We searched 11 crystals that contain magnesium for one with a band gap of 3.3 eV (within 0.1 eV). Candidates were calculated one after another with PBE in CP2K. The structures used here had been relaxed beforehand with PBEsol. For each candidate, the mean atomic mass was known beforehand:

\begin{tabular}{lrr}
\hline
candidate & structure & mean atomic mass (u) \\
\hline
MgCu3O4 & P3m1 & 34.9 \\
Mg4SiGeSn2N8 & P1 & 34.2 \\
MgO & wurtzite & 20.2 \\
SrMg2CO & P3m1 & 32.8 \\
MgZnGeO4 & Imma & 32.3 \\
MgCo4S6 & R-3 & 41.1 \\
MgZn4In3Pt4 & Pmm2 & 117.6 \\
BaMg2Pb2 & P4/nmm & 120.1 \\
MgZn2O3 & P6\_3mc & 33.8 \\
Mg6ZnSe7 & R-3m & 54.6 \\
MgCd3O4 & Amm2 & 53.2 \\
\hline
\end{tabular}

The choice followed earlier results for crystals that contain magnesium, in which a higher mean atomic mass was mostly accompanied by a smaller band gap. For MgZnGeO4, the first candidate, the result was 1.9 eV. The value was below the target. We moved to a lower mean atomic mass and took MgO (20.2 u), which gave 3.3 eV. So this was the crystal in question, found after two runs.